Crystals of space group P-3m1 that contain oxygen: looking for a chosen maximum instantaneous d-shell moment

Among 9 crystals of space group P-3m1 that contain oxygen I want to find one with a maximum instantaneous d-shell moment of 1.31 μB, within 0.10 μB. The maximum instantaneous d-shell moment is computed with PBEsol+DMFT in w2dynamics 1.1.5 on the bands of Quantum ESPRESSO 7.5 for one candidate after another. I should add that the structures themselves were relaxed earlier with r2SCAN, not with the method used for these values. The calculations assume a paramagnet at 600 K. From earlier calculations I already know the maximum lasting d-shell moment of each candidate:

| candidate | max. lasting moment of a d shell (μB) |
|---|---|
| Ti3AsO2 | 0.30 |
| Ti3NO2 | 0.42 |
| Ti3PO2 | 0.39 |
| Ti3SbO2 | 0.31 |
| BaSr2Fe3O9 | 3.76 |
| Ba3Ti2TaO9 | 0.21 |
| Ba3Nb2SnO9 | 0.40 |
| Ba2SrFe3O9 | 3.82 |
| Ba3TiTa2O9 | 0.41 |

For crystals of space group P-3m1 that contain oxygen, I know from earlier results that the maximum instantaneous d-shell moment mostly rises with the maximum lasting d-shell moment. Where I need a larger maximum instantaneous d-shell moment, I pick a candidate whose maximum lasting d-shell moment is larger.

1. Starting with Ti3PO2, I get 1.60 μB.
2. That is too high, so I turn to a crystal with a smaller maximum lasting d-shell moment: Ba3Ti2TaO9, at 0.21 μB. It gives 1.25 μB.

That is within the tolerance, so this is the crystal I was looking for.